### Lattice parameter c of AlF3 (R-3c) and the pressure required for a given value

Which pressure gives AlF3 (R-3c) a lattice parameter c of 12.5773 Å, to a tolerance of 0.0020 Å? Runs with PBEsol in GPAW 26.7.0 settle the question. Calculations are available at the following settings only: 0, 2.5, 5 and 10 GPa.

The initial run is made at 5 GPa and gives 12.5631 Å. The search has so far produced a value that is too low. Because pressure usually shortens the lattice parameters, it proceeds to 0 GPa, where the result is 12.5763 Å. The result meets the target within the tolerance, and the search stops here, after two runs.